Using PET-OMAD-S in UPET 0.3.1, we look for the strain along [0001] under uniaxial stress at which the volume per atom of Cu2AgPt (R-3m) equals 13.824 Å³ to within 0.010 Å³. We can run the calculation at -1.6, -0.8, 0, +0.8 and +1.6 %, and at no other setting.

We start at 0 % and obtain 13.750 Å³. The result so far is too low, and stretching a crystal usually gives it more volume. On that basis the search continues with +1.6 %, which returns 13.852 Å³. From the last two runs, a linear estimate gives about +1.16 %. At +0.8 %, the nearest available setting, the result is 13.799 Å³. Between the neighbouring settings +0.8 % and +1.6 % the result crosses the target of 13.824 Å³, but neither run is within the tolerance. We therefore report the closer one, +0.8 %, with 13.799 Å³. A straight line through the two results suggests the target lies at about +1.18 %.